## Control of the strain normal to the plane of Ti4CN (I-4m2) by the biaxial strain in the (001) plane

For Ti4CN (I-4m2), the biaxial strain in the (001) plane is sought at which the strain normal to the plane comes to 0.6 % within 0.1 %. The runs use PET-MAD-S 1.6 in UPET 0.3.1. Calculations are available only at the following settings: -1, -0.5, +0.5 and +1 %.

Starting at +1 %, the value comes out as -0.6 %. The value so far is too low. Since a crystal that is stretched in a plane usually gets thinner across it, the next run uses +0.5 %, which gives -0.3 %. A linear estimate from the last two runs points to about -1.00 %. The closest setting available is -1 %, which gives 0.6 %. This is within the tolerance, which ends the search after three runs.